Worked exercise: using PET-OMat-S in UPET 0.3.1, determine the shear strain between [001] and [010] for which the mean nearest-neighbour distance of Co2SiGe (P2_1) equals 2.3374 Å to within 0.0004 Å. The settings at which a run can be made are 0, +1.5, +3 and +4.5 %, and none besides.

We begin at +4.5 % and obtain 2.3291 Å.

With the first run made at a limit of the range and its value too low, settings on only one side are left for consideration. +3 % is selected next. The result is 2.3327 Å.

A linear estimate from the last two runs puts the target at roughly +1.0 %. The nearest setting we can use is +1.5 %, and there the result is 2.3354 Å.

The straight line through the last pair of points crosses the target at about +0.4 %, so the next run is at 0 %, the nearest setting. It yields 2.3373 Å.

That result is close enough to the target of 2.3374 Å, and the search ends after four runs.